Calculations with MACE-MPA-0 in MACE, performed for one candidate at a time, were used to find which of 11 crystals that contain iridium has a formation energy of -1.549 eV/atom, within 0.070 eV/atom. Values of the mean nearest-neighbour distance from earlier calculations are available for all candidates and are collected in the table below.

| candidate | mean nearest-neighbour distance (Å) |
|---|---|
| IrRuSi2 (P4/mmm) | 2.5449 |
| SrCaIr3O8 (R3m) | 2.0823 |
| Ag3Ir3Sb2 (P4mm) | 2.8085 |
| Ir3Mo7 (P3m1) | 2.7265 |
| Co2Ir (C2/m) | 2.5516 |
| PdIrSi2 (Pmn2_1) | 2.4171 |
| Ta6RhIr (Pm-3) | 2.6406 |
| HfRh3Ir3As4 (Amm2) | 2.4711 |
| HfIrRu2O8 (Pmmm) | 2.0119 |
| Na4IrO4 (I4/m) | 2.0989 |
| Fe3Ni5Pt3Ir (Pmmm) | 2.5628 |

Guided by earlier results for crystals that contain iridium, candidates were chosen on the basis that a larger mean nearest-neighbour distance mostly goes with a higher formation energy among them.

With HfRh3Ir3As4 as the first candidate, the formation energy is -0.363 eV/atom.

With the value above the target, we turned to HfIrRu2O8, whose mean nearest-neighbour distance is smaller at 2.0119 Å, giving -1.637 eV/atom.

From the last two results, a straight line meets the target at a mean nearest-neighbour distance of roughly 2.0436 Å. Among those left, SrCaIr3O8 is nearest with 2.0823 Å, and its result is -1.596 eV/atom.

Since its value matches the target of -1.549 eV/atom within the tolerance, this crystal is the one that was looked for.